At which pressure does the volume per atom of CoMo2 (fluorite) reach 14.98 Å³, within 0.02 Å³? Calculations with AM05 in VASP should answer this. Only a fixed set of settings can be run here: 0, 1.5, 3, 4.5 and 6 GPa.

We start at 4.5 GPa and get 14.79 Å³.

The value so far is too low. Since pressure lowers the volume per atom, the next setting to try is 3 GPa. It gives 14.88 Å³.

A linear estimate from the last two points puts the target near 1.3 GPa. We run the closest available setting, 1.5 GPa, and get 14.97 Å³.

This meets the target, and we stop.